We searched for the pressure that brings the mean nearest-neighbour distance of BaIBr (half-Heusler) to 3.333 Å within 0.010 Å, calculating each setting with PBEsol in CP2K. Calculations are available only at 0, 2, 4 and 8 GPa, so the answer is limited to these settings.

The first run, at 0 GPa, gives 3.471 Å. It is known that pressure usually brings the atoms closer together. As the value so far is too high, the search turned to 2 GPa, where the result was 3.390 Å. From a straight line through the two latest points, the target should lie at about 3.4 GPa. The closest setting, 4 GPa, gives 3.329 Å. The target, 3.333 Å, is thus reached within the tolerance after three runs, and the search ends.